The search covers 10 crystals of space group P-3m1. Sought: a density of 5.70 g/cm³ within 0.10 g/cm³, calculated with PBEsol in the unnamed plane-wave code, one candidate per run. Each candidate's mean atomic mass is already available:

```
candidate   mean atomic mass (u)
Cu2Sn3                        97
Co3IrRu2                      95
CaAl2Si2                      30
Sc5AlN6                       28
Ba3ZrPb2O9                    71
Co2RuSi6                      43
GaInN2                        53
Nb4V2C3                       57
YCd2Si2                       74
Sc2InN3                       41
```

Among crystals of space group P-3m1, those with a higher mean atomic mass have mostly had a higher density in earlier results. The choice follows this trend.

Run 1: Cu2Sn3. Result 7.79 g/cm³.

The result is too high. The next candidate is YCd2Si2, with a lower mean atomic mass of 74 u. It gives 5.68 g/cm³.

The target was 5.70 g/cm³, and this crystal meets it. Search stopped after two runs.